Finding a crystal with a given density among crystals of space group Cmmm that contain silicon

Goal: a density of 9.80 g/cm³ (tolerance 0.20 g/cm³) among 12 crystals of space group Cmmm that contain silicon. Method: PET-MAD-S 1.6 in UPET 0.3.1, one candidate per run. I list the candidates with their mean atomic mass, which was available before the search.

```
candidate  mean atomic mass (u)
Co3NiSi8                  38.35
Ti4Si3Ge                  43.54
HfTaSi2                  103.90
WMoSi4                    65.36
La3Si7                    61.33
TaNbSi2                   82.51
TiTaSi2                   71.25
ZrSi                      59.65
ZrSiO4                    30.55
HfTiSi2                   70.63
HfSi                     103.29
TiSi3O8                   21.68
```

I guide the choice by a trend seen in earlier results for crystals of space group Cmmm that contain silicon: those with a higher mean atomic mass mostly have a higher density.

Starting candidate: TaNbSi2, result 8.66 g/cm³.

The result is below the target. Next came HfSi, with a higher mean atomic mass of 103.29 u, which gave 9.79 g/cm³.

With this result inside the tolerance, I have found the crystal, after two runs.